Here the goal is a density of 8.1 g/cm³ for FeTe2 (Pa-3), to within 0.1 g/cm³, by adjusting the share of Te replaced by S. I did the calculations with PBE in VASP. Runs are only possible at 0, 12.5, 62.5, 87.5 and 100 %, so I'll stick to those.

First I tried 87.5 %. That gives 5.6 g/cm³. This is below the target, but one run isn't enough to know where to go, so the second run was at 62.5 %, giving 6.7 g/cm³. A linear estimate from the last two runs gives roughly 31 %, so the next run was at 12.5 %, the closest I can do, with 8.1 g/cm³. This is close enough to 8.1 g/cm³, so no further runs were needed.